At which biaxial strain in the (001) plane does the in-plane stress of AlInAsP (Pmm2) reach 1.37 GPa, within 0.10 GPa? You answer this with PBEsol calculations in GPAW. For this task, you pick your runs from -1.5, -0.75, +0.75 and +1.5 % and from nothing else.

At −1.5 %, the first calculation yields −1.54 GPa.

So far the result is too low. We know that more stretching needs more tensile stress. This tells us which side to search, and the next run uses −0.75 %, which gives −0.75 GPa.

A straight line through the two latest points meets the target at roughly +1.26 %. At +1.5 %, the nearest setting, the result is 1.40 GPa.

With this result the search is complete.

Here are all the runs so far, listed in the order in which they were done.

```
strain (%)	in-plane stress (GPa)
-1.5	-1.54
-0.75	-0.75
1.5	1.40
```